**Finding the share of Bi replaced by Sb that gives NaBiSe2 (Fd-3m) a target formation energy**

The question addressed here is what share of Bi replaced by Sb gives NaBiSe2 (Fd-3m) a formation energy of -0.6594 eV/atom, to within 0.0050 eV/atom. Each step is a calculation with PBE, carried out in VASP 6.6.1. The available settings are limited to 0, 25, 50, 75 and 100 %.

The search begins at 100 %, which yields -0.6358 eV/atom.

The first run used a setting at one end of the available range, and its value was too high. Only settings on one side therefore remain, and the next is 50 %, which gives -0.6854 eV/atom.

Drawing a straight line through the last two results puts the target near 76 %. At 75 %, the nearest setting available, the value is -0.6603 eV/atom.

This meets the target within the tolerance, and the search finished after three runs.